**Finding a wanted volume per atom among crystals of three elements**

Target: a volume per atom of 11.52 Å³, within 0.50 Å³. The candidates are 10 crystals of three elements. Their volume per atom is calculated one by one with MS-PBEl in VASP 6.6.1. For all candidates, the mean atomic mass is known in advance. The values follow.

```
candidate         mean atomic mass (u)
Cd2TeSe (P-4m2)                 107.85
In7Au4Sb (P-43m)                142.78
Ga4SbP3 (P-43m)                  61.70
ZrHfN2 (P-6m2)                   74.43
Hf2GaC (R-3m)                   109.68
Zr3SnO8 (I-42m)                  43.36
MgVO2 (C2/m)                     26.81
Hf3SnO8 (Immm)                   65.18
HfGe5N8 (I-4)                    46.69
FeNiSb (P-62m)                   78.77
```

Earlier results for crystals of three elements show a trend. Those with a higher mean atomic mass mostly have a larger volume per atom. This guides the choice. The rule applies only to crystals of three elements. The search starts with Hf2GaC. The result is 16.03 Å³. This lies above the target. The search moves to a lower mean atomic mass. The candidate is FeNiSb (78.77 u), and it gives 15.05 Å³. Too high. The next pick is Ga4SbP3, whose mean atomic mass is lower, at 61.70 u. The result is 22.62 Å³. The value for Ga4SbP3 lies further off than before. Other things besides the mean atomic mass matter. The search proceeds. Since the result is too high, the next candidate has a lower mean atomic mass: Zr3SnO8, at 43.36 u, giving 11.62 Å³. This is the crystal sought. The search is complete.